**The biaxial strain in the (001) plane at which SnSiO4 (Cmmm) attains a given volume per atom**

Which biaxial strain in the (001) plane brings the volume per atom of SnSiO4 (Cmmm) to 10.340 Å³, within 0.020 Å³, was established by successive rigid-ion Morse calculations with LAMMPS 22 Jul 2025. Only the settings 0, +1, +2 and +3 % can be examined, as the runs are restricted to these values.

The search begins at 0 %, where the value is 10.081 Å³. It is known that stretching a crystal usually gives it more volume. As the result so far was too low, the search continued with +1 %, yielding 10.209 Å³. According to a linear estimate from the last two runs, the target lies near +2.0 %. At +2 %, the nearest setting available, the calculation yields 10.341 Å³. The result of 10.341 Å³ at +2 % lies within the tolerance, and the search ends after three runs.